# Which of the crystals of space group P4/mmm meets a target net spin moment per atom

We look for the crystal among 11 crystals of space group P4/mmm whose net spin moment per atom is 0.8 μB, within 0.1 μB, and calculate the net spin moment per atom of one candidate at a time with r2SCAN in VASP. The crystal structures rest on a relaxation with PBE, carried out before the present calculations. Earlier calculations supply the density of states near the Fermi level for all candidates, and the table below lists them.

| candidate | DOS within 0.2 eV of the Fermi level (states/eV per atom) |
|---|---|
| LiCoO2 | 0.4 |
| Sr2NbFeO6 | 0.1 |
| Ba2NbFeO6 | 0.1 |
| Mn2PdPt | 0.4 |
| Fe2NiIr | 0.8 |
| MnFeNi6 | 0.5 |
| Mn6AlGaC2 | 0.7 |
| FeCo3 | 0.7 |
| KLaRu2O6 | 0.3 |
| Ca2NbFeO6 | 0.1 |
| Ti2Nb2Co5Ni | 0.8 |

Among crystals of space group P4/mmm, a higher density of states near the Fermi level mostly goes with a larger net spin moment per atom, as earlier results show. The search uses this to pick candidates.

For the first candidate, Sr2NbFeO6, the calculation gives 0.5 μB.

The value lies below the target, and LiCoO2, with a higher density of states near the Fermi level of 0.4 states/eV per atom, comes next. The calculation yields 0.8 μB.

With this result, the search has found the crystal it looks for.